**On the biaxial strain in the (001) plane required for a given band gap of ZrTiO4 (Cm)**

This section seeks the biaxial strain in the (001) plane that brings the band gap of ZrTiO4 (Cm) to 2.417 eV within 0.020 eV, using a series of revTPSS calculations in VASP 6.6.1. Prior to these calculations, all structures were relaxed with PBEsol. The set of settings at which calculations were possible is limited to 0, +1, +2 and +3 %.

A first run is made at 0 %, giving 2.738 eV. A value that is too high at an extreme setting leaves only one direction open. Accordingly, +1 % was examined next, and it gave 2.578 eV. Drawing a straight line through the two most recent results suggests about +2.0 %. The run is therefore made at +2 %, the nearest available setting, and yields 2.420 eV. This value meets the target of 2.417 eV within the tolerance, so no further runs are required.

The following table gathers the runs described in this section, listed in the order in which they were performed.

```
strain (%),band gap (eV)
0,2.738
1,2.578
2,2.420
```